This search goes through 9 crystals that contain scandium one at a time, calculating the effective electron mass with LDA in ABINIT 10.8.3, until one reaches 0.464 mₑ within 0.010 mₑ.

Previous calculations provide the minimum direct gap for every candidate, listed below.

```
candidate,minimum direct gap (eV)
YScGaN3 (P3m1),1.66
ScInN2 (I-42d),2.47
ScAlIn2N4 (R-3m),2.03
YSc2Ga2N5 (Imm2),0.92
ScGaIn2N4 (R-3m),1.55
Sc2AlGaO6 (P-6m2),3.55
ScAl2N3 (I-4m2),2.39
YScIn2N4 (R-3m),2.15
ScAlN2 (P-4m2),2.83
```

Among earlier results for crystals that contain scandium, those with a larger minimum direct gap mostly have a larger effective electron mass, which guides the choice here.

First up is YScGaN3: its effective electron mass comes out at 0.344 mₑ.

The value is too low, so the next candidate, ScAl2N3, has a larger minimum direct gap (2.39 eV). It yields 0.462 mₑ.

This crystal matches the target of 0.464 mₑ, and the search stops.